# The band gap of crystals of space group I-4m2: locating a crystal with a wanted value

The question is which of 10 crystals of space group I-4m2 has a band gap of 4.689 eV, within 0.100 eV. It is answered by calculating the band gap of the candidates one by one, with optB88-vdW in CP2K.

The volume per atom of each candidate is known from earlier calculations and is listed in the following table.

| candidate | volume per atom (Å³) |
|---|---|
| AlGa4Sb5 | 30.47 |
| SnBiSbS4 | 26.70 |
| Sc2GeTe4 | 29.70 |
| Ti2CO2 | 12.86 |
| GeSb2Te4 | 33.57 |
| Si5C | 16.69 |
| ZrHfSi2O8 | 10.93 |
| Ga2In3As5 | 27.63 |
| LuScAs2O8 | 12.37 |
| AlGa2As2P | 22.87 |

In earlier results for crystals of space group I-4m2, crystals with a larger volume per atom mostly showed a smaller band gap. Candidates are therefore picked with this trend in mind.

The search is started with AlGa4Sb5. Its band gap comes out as 0.000 eV. The result lies below the target. For this reason ZrHfSi2O8 is taken next, as its volume per atom is smaller (10.93 Å³). A value of 4.649 eV is obtained. Since the result is close enough to the target, 4.689 eV, this crystal is taken as the answer.